Our task is to find the biaxial strain in the (0001) plane at which CuAuSn2 (P-3m1) has a volume per atom of 21.06 Å³, within 0.09 Å³. Calculations with PBEsol, run in GPAW, will answer it. We can carry out runs at -1.5, 0, +1.5 and +3 % and at no other settings.

We begin at +1.5 % and obtain 20.82 Å³. So far the value is too low. Physics gives a clear hint here: stretching a crystal usually gives it more volume. Following that hint, we move to +3 % and obtain 21.26 Å³. Between +1.5 % and +3 % the result passes 21.06 Å³, but there is no setting in between to try, and neither end lies close enough. We report +3 % as the closest, with 21.26 Å³. A linear estimate places the target near +2.3 %.